For Co8SiGe3 (P-6m2), we are looking for the pressure that gives a lattice parameter a of 3.9227 Å within 0.0020 Å. Each run is an r2SCAN calculation in VASP. The available settings are 0, 2.5, 5 and 7.5 GPa, and nothing in between can be run.

At 0 GPa, the starting point, the result is 3.9294 Å. So far the result is too high. Since pressure usually shortens the lattice parameters, we moved to 2.5 GPa next, and that gave 3.9173 Å. The search ends without a match. The target of 3.9227 Å falls between the results for 0 GPa and 2.5 GPa, two neighbouring settings, yet both miss the tolerance. 2.5 GPa comes closest at 3.9173 Å, and interpolating linearly puts the target at roughly 1.4 GPa.